### Finding the pressure that gives RbGeI3 (cubic perovskite) a chosen lattice parameter a

We want to know at which pressure the lattice parameter a of RbGeI3 (cubic perovskite) comes to 5.85 Å, allowing a deviation of 0.01 Å. Calculations with PBE in VASP give the answer. Calculations are available at 0, 0.5, 1, 1.5 and 2 GPa and at no other settings.

At 0 GPa, the first run gives a value of 5.98 Å. To correct a value that is too high, we use the fact that pressure usually shortens the lattice parameters. This leads to 1 GPa, and the run gives 5.89 Å. A straight line through the last two runs reaches the target at about 1.44 GPa. The nearest available setting is 1.5 GPa, which gives 5.85 Å. This meets the tolerance, and the search finishes.